Volume per atom of CdZnS2 (P3m1) versus strain along [0001] under uniaxial stress: search for a target value

Target: a volume per atom of 22.04 Å³ for CdZnS2 (P3m1), within 0.02 Å³. The strain along [0001] under uniaxial stress is varied, and each run is calculated with Stillinger-Weber in LAMMPS. Only the settings -1, 0, +1 and +2 % are accessible to the calculations.

At 0 %, the first run yields 22.15 Å³.

The result so far is too high. The search continues on the side indicated by the fact that stretching a crystal usually gives it more volume, with -1 % giving 22.05 Å³. This satisfies the target within tolerance, and the search ends.